Using GAM in VASP, we go through 11 crystals that contain nickel one at a time, looking for a mean nearest-neighbour distance of 2.7928 Å within 0.0300 Å. For each candidate we already know the mean atomic mass, shown in the table below.

| candidate | mean atomic mass (u) |
|---|---|
| Al3Ni2Pt (P4/mmm) | 66 |
| TaAl3Ni2 (P4/mmm) | 63 |
| Ni3Sn4 (C2/m) | 93 |
| AlNi (CsCl type) | 43 |
| Y2NiO4 (I4/mmm) | 43 |
| Sr2NiCuSb2 (P-6m2) | 90 |
| La2NiO4 (I4/mmm) | 57 |
| NiSi2 (fluorite) | 38 |
| Al2NiRh (Heusler) | 54 |
| Zr6NiGe2 (P-62m) | 83 |
| Al2CoNi (Heusler) | 43 |

For crystals that contain nickel, earlier results suggest a simple rule: a higher mean atomic mass mostly means a larger mean nearest-neighbour distance. We follow it here.

First up is NiSi2, with a mean nearest-neighbour distance of 2.3061 Å. Too low, so we move to a higher mean atomic mass and try Zr6NiGe2 (83 u), which gives 2.7830 Å. This crystal meets the target, and we stop after two runs.